Which of 13 films with (010) faces has an ionisation energy of 6.668 eV, to within 0.100 eV? To find out, the ionisation energy is calculated for one candidate at a time with PBE in GPAW 26.7.0. Before any of these values were calculated, the structures were relaxed using PBEsol. Here are the candidates alongside their band gap, as found in earlier calculations.

| candidate | crystal structure | film | band gap (eV) |
|---|---|---|---|
| AlGaInP3(010) | Cm | 7.9 Å | 1.37 |
| YNbO4(010) | P2/c | 10.8 Å | 3.19 |
| AlGa2AsP2(010) | Cm | 7.8 Å | 1.18 |
| BiSI(010) | Pnma | 6.2 Å | 1.37 |
| Sb2Te2Se(010) | C2/m | 6.3 Å | 0.30 |
| TiO2(010) | Pnma | 7.5 Å | 3.38 |
| AlGa4InAs2P4(010) | Cm | 17.8 Å | 0.83 |
| GaHO2(010) | Pnma | 7.4 Å | 2.60 |
| GaInAsP(010) | Cm | 6.1 Å | 0.44 |
| CsInTe3(010) | P2_1/c | 6.6 Å | 1.64 |
| SiGeO4(010) | Cmmm | 15.3 Å | 2.32 |
| Al6Sb3AsP2(010) | Cm | 18.6 Å | 0.41 |
| ZrS2(010) | P2_1/c | 9.5 Å | 0.79 |

Among films with (010) faces, a larger band gap has usually gone hand in hand with a higher ionisation energy. That pattern steers the search.

1. For ZrS2(010), the first crystal calculated, the ionisation energy is 4.117 eV.
2. Too low, so we turn to a larger band gap, choosing YNbO4(010) (3.19 eV), which gives 7.019 eV.
3. A straight line through the last two results puts the target at a band gap of about 2.90 eV. The nearest of the remaining candidates is GaHO2(010), at 2.60 eV, and it gives 6.644 eV.

That settles it: this is the crystal that meets the target of 6.668 eV.